The target is a c-axis product of resistivity and mean free path of 7.05 ×10⁻¹⁶ Ω m² for MoB2 (R-3m), within 0.02 ×10⁻¹⁶ Ω m². The setting to vary is the biaxial strain in the (0001) plane. Each run uses PBEsol in the unnamed plane-wave code. We can run the calculation at 0, +0.5, +1 and +1.5 %, and at no other setting.

The search begins at 0 %. This gives 6.67 ×10⁻¹⁶ Ω m². An extreme setting was tried first. The value there is too low. Only one direction is left open. Setting +0.5 % is run next. It yields 6.79 ×10⁻¹⁶ Ω m². A linear estimate puts the target at about +1.58 %. The closest setting we can use is +1.5 %. This yields 7.06 ×10⁻¹⁶ Ω m². That lies within the tolerance. The search took three runs.

All runs from the steps above are collected below in the order in which they were made.

| strain (%) | c-axis product of resistivity and mean free path (×10⁻¹⁶ Ω m²) |
|---|---|
| 0 | 6.67 |
| 0.5 | 6.79 |
| 1.5 | 7.06 |